We want to find the strain along [001] under uniaxial stress at which the minimum direct gap of ZrTi2Pb3O9 (P4mm) reaches 1.860 eV, within 0.008 eV. To answer this, we run calculations with LDA in GPAW. We can only run the calculations at -1, -0.5, 0, +0.5 and +1 %.

We start at 0 % and obtain 1.821 eV. Because the result is too low and one run gives no direction, we add a run at +1 %, which yields 1.905 eV. The last two runs suggest, by a straight line, that the target lies at about +0.46 %. We therefore run at +0.5 %, the closest available choice, and get 1.866 eV. This lies within the tolerance of the target, so the search ends after three runs.